Runs with PET-OMat-S in UPET are used to find the biaxial strain in the (001) plane at which WMoO6 (P4mm) reaches a density of 5.52 g/cm³. A deviation of up to 0.01 g/cm³ is accepted. Calculations are available only at -1.2, 0, +1.2 and +2.4 %.

Run 1 is at +2.4 % and gives 5.29 g/cm³. A result that is too low calls for a change of setting. The change is chosen because stretching a crystal usually lowers its density. +1.2 % is taken next. It yields 5.38 g/cm³.

The straight line through the last two points gives -0.7 %. The nearest possible setting is -1.2 %. There the value is 5.52 g/cm³. The tolerance is met. The search took three runs in total.